The goal is a mean nearest-neighbour distance of 2.713 Å for PdTe (NiAs type), give or take 0.003 Å. The question is what thickness of a film with (11-20) faces gets there. We use PBE calculations in VASP to find out. Runs were possible at a fixed set of settings only. These were 4.2, 6.3, 8.4 and 10.5 Å.

A first calculation at 6.3 Å gives 2.700 Å. The result is below the target. We need a second point to learn the direction. At 8.4 Å, we get 2.714 Å. The value is within the tolerance. No further runs are needed.